Using the unnamed code with PBE+D3(BJ), we determined which biaxial strain in the (0001) plane brings the density of CdCl2 (R-3m) to 4.078 g/cm³, allowing a deviation of 0.006 g/cm³. Runs are available at -1, 0, +1 and +2 % and at no other settings.

The first run, at 0 %, gives 4.034 g/cm³. Because stretching a crystal usually lowers its density, a result that is too low points towards -1 %. The calculation at that setting gives 4.077 g/cm³. With the target of 4.078 g/cm³ now matched within the tolerance, the search ends after two runs.